This search asks which of 15 crystals that contain antimony reaches a Young's modulus of 315 GPa, within 5 GPa. The Young's modulus is computed for a single candidate at each step, with PBEsol in VASP 6.6.1. The table below lists the volume per atom for every candidate, taken from earlier calculations.

```json
[
  {"candidate": "Li4CuAuSb2", "structure": "R3m", "volume per atom (Å³)": 16.2},
  {"candidate": "TaSbO4", "structure": "Cmmm", "volume per atom (Å³)": 13.4},
  {"candidate": "TlSbTe2", "structure": "R-3m", "volume per atom (Å³)": 32.4},
  {"candidate": "Cd2Si2SbAs3", "structure": "C2", "volume per atom (Å³)": 25.2},
  {"candidate": "CaMg2SbN", "structure": "P4/mmm", "volume per atom (Å³)": 18.3},
  {"candidate": "Al4Sb3As", "structure": "Amm2", "volume per atom (Å³)": 27.7},
  {"candidate": "NaSbO2", "structure": "R-3m", "volume per atom (Å³)": 14.2},
  {"candidate": "In3SbAsP", "structure": "Cm", "volume per atom (Å³)": 29.2},
  {"candidate": "B6SbAsP4", "structure": "C222", "volume per atom (Å³)": 12.8},
  {"candidate": "Al3BSb2As2", "structure": "Amm2", "volume per atom (Å³)": 23.2},
  {"candidate": "GaIn5Sb6", "structure": "P3m1", "volume per atom (Å³)": 33.6},
  {"candidate": "AlGa3Sb3As", "structure": "R3m", "volume per atom (Å³)": 27.3},
  {"candidate": "Al5BSb6", "structure": "P3m1", "volume per atom (Å³)": 27.4},
  {"candidate": "Sc2BiSb", "structure": "P4/mmm", "volume per atom (Å³)": 25.4},
  {"candidate": "Mg3Sb2", "structure": "C2/m", "volume per atom (Å³)": 25.8}
]
```

We let earlier results for crystals that contain antimony guide the choice. In those, the ones with a larger volume per atom mostly have a lower Young's modulus.

For NaSbO2, the first candidate, we obtain 105 GPa. We need to go up, so we try a smaller volume per atom: B6SbAsP4 at 12.8 Å³, which gives 315 GPa. That lies close enough to 315 GPa, so this is the crystal the search was meant to find.